I was looking for one among 15 crystals of space group Cm with a maximum zone-centre phonon frequency without LO shift of 317.5 cm⁻¹, to within 20.0 cm⁻¹. Each candidate was calculated in turn in SevenNet 0.13.0 using SevenNet-0. Values of mean nearest-neighbour distance for all candidates were available from earlier calculations, as follows:

| candidate | mean nearest-neighbour distance (Å) |
|---|---|
| Zn2PbTe2Se | 2.66 |
| Si10GeSn | 2.38 |
| TaNb2C3 | 2.23 |
| Al3GaSe6 | 2.46 |
| MgGe2PbN4 | 1.95 |
| Mg3CdO4 | 2.02 |
| Sc2InBiO6 | 2.11 |
| MnFe2CoB2 | 2.09 |
| HfTiNb2Si8 | 2.53 |
| MnCoB | 2.09 |
| CaMg2CdSe4 | 2.64 |
| TaNbAsP | 2.55 |
| NbW4Mo2 | 2.73 |
| Al3Ga2As2P3 | 2.40 |
| ZrSnPb2O6 | 2.13 |

For crystals of space group Cm, a larger mean nearest-neighbour distance had mostly gone with a lower maximum zone-centre phonon frequency without LO shift in earlier results. I chose candidates with that in mind.

My first pick was TaNb2C3, with a result of 634.8 cm⁻¹. Too high, so I moved to a larger mean nearest-neighbour distance and tried Zn2PbTe2Se, whose mean nearest-neighbour distance is 2.66 Å. The result was 176.1 cm⁻¹. A linear estimate from the previous two results put the target at a mean nearest-neighbour distance near 2.53 Å. Next was HfTiNb2Si8, whose mean nearest-neighbour distance of 2.53 Å was the closest left, and it came out at 373.1 cm⁻¹. Joining the last two results with a straight line gave about 2.57 Å for the mean nearest-neighbour distance needed. I picked TaNbAsP (2.55 Å), the nearest one left, and got 328.0 cm⁻¹. That was within the tolerance of the target, so this crystal was the one I was looking for.